We searched 8 crystals of space group P-62m for a minimum direct gap of 3.587 eV within 0.050 eV, running r2SCAN+rVV10 in VASP on one candidate at a time. Structural relaxation had been done separately, with PBEsol. The table gives the mean atomic mass of each candidate, known in advance.

| candidate | mean atomic mass (u) |
|---|---|
| RbO | 50.7 |
| CsO | 74.5 |
| BaLiP | 58.4 |
| CaLiP | 26.0 |
| NaO | 19.5 |
| KO | 27.5 |
| SrLiP | 41.8 |
| LiO | 11.5 |

The choice was guided by earlier results for crystals of space group P-62m: a higher mean atomic mass mostly went with a smaller minimum direct gap.

1. The search began with KO, at 2.705 eV.
2. Too low: the next choice was LiO, whose mean atomic mass was lower at 11.5 u. The result was 3.556 eV.

This was the crystal being looked for, and the search ended there.